# Screening crystals that contain sulfur by band gap

Question: which of 9 crystals that contain sulfur has a band gap of 3.4 eV, within 0.1 eV? The band gap is calculated with PBE0 in VASP, one candidate at a time. The geometries come from a prior relaxation with PBE+D3(BJ).

The table lists the known mean atomic mass of each candidate.

| candidate | structure | mean atomic mass (u) |
|---|---|---|
| Sb4Se3SI4 | Pm | 105.3 |
| BiSbS2Br2 | Pmn2_1 | 92.4 |
| W3MoSe2S6 | P3m1 | 83.1 |
| Sb4Te5S | Pm | 115.7 |
| Bi4SeS5 | Pm | 107.5 |
| NiPS3 | C2/m | 37.2 |
| Sb2S3 | Pnma | 67.9 |
| Bi3SbS6 | R3m | 94.1 |
| Hf2Se3S | P-3m1 | 104.3 |

In earlier results for crystals that contain sulfur, mean atomic masses and band gaps mostly move in opposite directions. A higher mean atomic mass thus suggests a smaller band gap. For BiSbS2Br2, the first candidate, the band gap is 3.1 eV. Too low, so next a crystal with a lower mean atomic mass: Sb2S3, at 67.9 u. It gives 2.5 eV. Sb2S3 moved the result away from the target, against the rule of thumb. So mean atomic mass is not all that counts. The search continues. To raise the result, the next crystal has a lower mean atomic mass: NiPS3, 37.2 u, giving 3.4 eV. That is the crystal we were looking for, found after three runs.